This section looks for the pressure at which the elastic constant C11 of TiAlCu2 (Heusler) is 177.27 GPa, within 4.00 GPa. All runs use PET-OMAD-S in UPET. Calculations can be carried out only at the following settings: 0, 4, 8 and 16 GPa.

The first run, at 0 GPa, gives 157.49 GPa. With the first run at the end of the available range and its result too low, all remaining candidates lie on one side. 8 GPa is tried next and gives 198.16 GPa. The last two runs, joined by a straight line, put the target near 3.9 GPa. 4 GPa is the closest available setting and gives 177.65 GPa. This is within the tolerance of the target, and the search ends.